To find which of 9 crystals that contain zinc has a minimum direct gap of 1.547 eV, within 0.100 eV, we run r2SCAN calculations in VASP 6.6.1 on one candidate at a time. From earlier calculations we already know the volume per atom for each candidate:

```
candidate     structure  volume per atom (Å³)
ZnSnO2             Imma                17.260
Mg3Zn3Cd2Se8       Cmm2                25.458
Zn2Pb3Te4Se        C2/m                32.290
Zn3SeS2          P6_3mc                20.597
Zn2AlPN4            I-4                10.356
MgZnSiO4           C2/m                10.484
CsZnP             P-6m2                28.248
Zn4TeSe3           P3m1                24.176
MgZn3O4          Pmc2_1                11.853
```

Earlier results for crystals that contain zinc show that those with a larger volume per atom mostly have a smaller minimum direct gap. We use this to guide the choice. First comes Zn2AlPN4: 4.031 eV. This lies above the target. A crystal with a larger volume per atom comes next, namely Mg3Zn3Cd2Se8 (25.458 Å³), and the result is 2.062 eV. The last two results give a linear estimate of about 29.408 Å³ for the volume per atom. Of the remaining crystals, CsZnP, at 28.248 Å³, is nearest, and it gives 1.195 eV. Here the search finds nothing. Going by the results and by the rule that guided the search, the volume per atom of the wanted crystal should lie between 25.458 Å³ and 28.248 Å³. No untried candidate has a volume per atom in that range. Of all results, the one for CsZnP came closest, at 1.195 eV.